I looked for the biaxial strain in the (001) plane that brings the strain normal to the plane of Ta2VMn (P2/m) to -1.0 %, within 0.2 %, using MACE-MPA-0 in MACE 0.3.16. For reference, the setup only allows runs at -2, -1, +1 and +2 %.

The first run, at -2 %, gives 2.3 %.

The current value is too high, and a crystal that is stretched in a plane usually gets thinner across it. That makes +1 % the sensible next step. It gave -1.0 %.

That sits within the tolerance of the target, so no further runs are needed. Total: two runs.